Target: a transverse strain of 0.297 % (tolerance 0.030 %) for Ba2ZrPbO6 (Fm-3m), adjusted through the strain along [111] under uniaxial stress. Method: PBEsol, the unnamed code. Within this data set, the setting takes the values -1, -0.5, +0.5 and +1 % only.

The search starts at +0.5 %, with a result of −0.142 %.

The value obtained so far is too low, and a crystal that is stretched in one direction usually shrinks across it. The search therefore moved to −1 %, where the result is 0.288 %. This meets the target within the tolerance, so the search terminates.